The minimum direct gap of HfTiPb2O6 (I4mm) as a function of pressure

Using HSE03 in VASP 6.6.1, we search for the pressure that gives HfTiPb2O6 (I4mm) a minimum direct gap of 3.52 eV, within 0.01 eV. The calculations start from structures that had already been relaxed with r2SCAN. Calculations were possible only at 0, 2.5, 5 and 7.5 GPa.

The search begins at 0 GPa, with a result of 3.66 eV.

With the first run at an extreme setting and its value too high, every remaining setting lies on one side of it. Of these, we take 2.5 GPa next, and it gives 3.59 eV.

From the last two runs, a linear estimate gives about 5.0 GPa. We take the nearest available setting, 5 GPa, and obtain 3.55 eV.

The straight line through the last two points meets the target at roughly 6.9 GPa. At 7.5 GPa, the closest available setting, the result is 3.52 eV.

That is close enough to the target of 3.52 eV, and the search stops after four runs.